Finding the strain along [001] under uniaxial stress that gives Mg3Cu5 (C222) a target volume per atom

Using PET-MAD-S 1.6 as run in UPET 0.3.1, calculations are performed for Mg3Cu5 (C222) at several values of the strain along [001] under uniaxial stress until its volume per atom lies within 0.01 Å³ of 13.91 Å³. Runs can be carried out only at -2, -1, 0, +1 and +2 %, so the answer has to be found among these settings.

The initial run is made at -2 % and gives 13.87 Å³.
So far the value is too low. Since stretching a crystal usually gives it more volume, the next setting should lie on the side that corrects this, and 0 % was chosen. It gave 14.00 Å³.
Drawing a straight line through the last two runs places the target near -1.4 %. The closest setting that can be used is -1 %, and there the result is 13.94 Å³.
Between the neighbouring settings -2 % and -1 %, the result passes through the target of 13.91 Å³, but neither setting itself lies within the tolerance. A straight line between their results suggests the target would be reached at about -1.4 %. The closest actual result is that of -1 %, namely 13.94 Å³.